We're looking among 12 crystals that contain nitrogen for one with a Young's modulus of 114 GPa, to within 8 GPa. We work through them one by one, using PBEsol in VASP.

For each candidate, the formation energy is already known from earlier calculations, as shown in the table.

\begin{tabular}{lr}
\hline
candidate & formation energy (eV/atom) \\
\hline
Sc3AlN4 (Pm-3m) & -1.7985 \\
ScAlB2N4 (P-42m) & -0.9264 \\
Sc6In2CN (Fm-3m) & -0.9922 \\
ScAl2N3 (I-4m2) & -1.4940 \\
AgAsN2 (I-42d) & 0.4960 \\
SiGeN2O (P2\_1) & -1.2186 \\
Al2GaN3 (P3m1) & -1.2013 \\
Lu2InN3 (I4/mmm) & -1.3329 \\
ScInN2 (Pmn2\_1) & -0.8693 \\
NbMoN (P3m1) & -0.6120 \\
Lu2InN3 (P-3m1) & -1.2500 \\
YGaN2 (P-4m2) & -0.9088 \\
\hline
\end{tabular}

For crystals that contain nitrogen, a higher formation energy has mostly gone with a lower Young's modulus in earlier results, so that's a useful guide here.

Our first calculation is for ScInN2, and it gives 124 GPa. Too high. Next is NbMoN, whose formation energy is higher at −0.6120 eV/atom, and it gives 278 GPa. So NbMoN took us further from the target, even though formation energy said otherwise. Formation energy is only a rough guide, and the search continues. Since the result is above the target, we pick AgAsN2 with its higher formation energy of 0.4960 eV/atom. That gives 119 GPa. That matches the target of 114 GPa within the tolerance, so this crystal is the one we wanted.